## Cs3Sb (Fm-3m): share of Sb replaced by Bi required for a given lattice parameter a

For Cs3Sb (Fm-3m), the share of Sb replaced by Bi giving a lattice parameter a of 9.3948 Å, to within 0.0080 Å, was sought through a series of calculations with PBE in VASP. The runs were restricted to the following settings: 0, 25, 50, 75 and 100 %.

At 0 %, the starting point, the result was 9.3506 Å.

The value from the first run was too low, and that run had already used a setting at the limit of the range. This left settings on one side only. The run with 50 % gave 9.4336 Å.

From the last two runs, a linear estimate placed the target at roughly 27 %. The nearest setting available was 25 %, which gave 9.3916 Å.

The result lay within the tolerance around the target of 9.3948 Å, so no further run was made.

Each of the runs described above appears in the table below, in the order in which it was made.

```
share replaced (%)   a (Å)
0                   9.3506
50                  9.4336
25                  9.3916
```